**Searching crystals that contain thallium for a chosen band gap**

The task is to find which of 11 crystals that contain thallium comes to a band gap of 0.7 eV, allowing 0.1 eV. The candidates are calculated with AM05 in SIESTA 5.4.2, one at a time.

Earlier calculations give the formation energy for every candidate, as shown in the following table.

| candidate | structure | formation energy (eV/atom) |
|---|---|---|
| Ti2Tl2AsPSe10 | Cm | -0.5435 |
| Li4Tl2SeC | R-3m | 0.0773 |
| GaTlAsP | Pmm2 | -0.0630 |
| SrTlI3 | Cmcm | -1.5819 |
| Tl2GeSnCl6 | Pm | -1.0920 |
| TlBiTeSe | C2/m | -0.3843 |
| Tl4MoS4 | P-43m | -0.2900 |
| Li4Tl2CS | R-3m | 0.0195 |
| YTlAu2 | Heusler | -0.5700 |
| CsTlPb2Br6 | Pmn2_1 | -1.2406 |
| Tl2BiAsCl8 | Immm | -0.9122 |

Earlier results for crystals that contain thallium show that those with a higher formation energy mostly have a lower value of the band gap. This was used to guide the choice of candidates.

SrTlI3 is calculated first, with a result of 3.4 eV.

The result lies above the target, so TlBiTeSe is tried next, as its formation energy is higher (-0.3843 eV/atom). It gives 0.3 eV.

A linear estimate points to a formation energy of about -0.5388 eV/atom. Among the remaining crystals, Ti2Tl2AsPSe10 is closest (-0.5435 eV/atom). For it, 0.7 eV is found.

This is within the tolerance of the target, so this crystal is the one that was looked for.